Pressure as a control on the maximum atomic spin moment of CdFeO2 (P4/mmm)

To determine the pressure that gives CdFeO2 (P4/mmm) a maximum atomic spin moment of 2.78 μB (within 0.01 μB), I performed calculations with PBEsol in VASP. The available data are limited to the settings 0, 1.5, 3 and 4.5 GPa.

I started the search at 0 GPa, where the value comes out as 2.89 μB. I began at one end of the range of settings, and the result there was too high. All remaining candidates lie on the opposite side, so the second run uses 3 GPa. It gives 2.83 μB.

The straight line through the previous two results meets the target near 5.5 GPa. I chose 4.5 GPa as the closest setting and obtained 2.78 μB. That is close enough to 2.78 μB, and the search is complete.

I summarise the runs of this section in the table below, keeping the order in which they were done.

```
pressure (GPa)  max. spin moment of an atom (μB)
0                                           2.89
3                                           2.83
4.5                                         2.78
```